## The share of Se replaced by S at which AgBiSe2 (R-3m) reaches a target lattice parameter a

We look for the share of Se replaced by S at which the lattice parameter a of AgBiSe2 (R-3m) reaches 4.1310 Å within 0.0070 Å, and answer this with PBEsol calculations in the unnamed code. The available settings are 0, 12.5, 50, 75 and 100 %, and no others.

The search begins at 50 %, where the result is 4.0634 Å. The result falls short of the target, but one run alone does not indicate the direction. A second run at 12.5 % gives 4.1138 Å. Continuing in the same direction, we calculate at 0 % and get 4.1321 Å. This lies within the tolerance of the target, so the search ends. By interpolation, we estimate that exactly 4.1310 Å lies at about 0.8 %.